### Volume per atom of Hf2Ru2AsP (P-6) as a function of biaxial strain in the (0001) plane: locating a target value

The question addressed here is which biaxial strain in the (0001) plane gives Hf2Ru2AsP (P-6) a volume per atom of 14.831 Å³, to within 0.030 Å³. Runs are carried out with LDA in VASP 6.6.1. Only the settings -2, -1, 0, +1 and +2 % are available for these runs.

A first calculation at 0 % returns 14.990 Å³. The value so far is too high. Since stretching a crystal usually gives it more volume, the next setting lies on the side this indicates, and -2 % gives 14.692 Å³. The last two points, joined by a straight line, meet the target at around -1.1 %. Taking the nearest available setting, -1 %, the result is 14.841 Å³. The target is reached to within tolerance, and the search ends.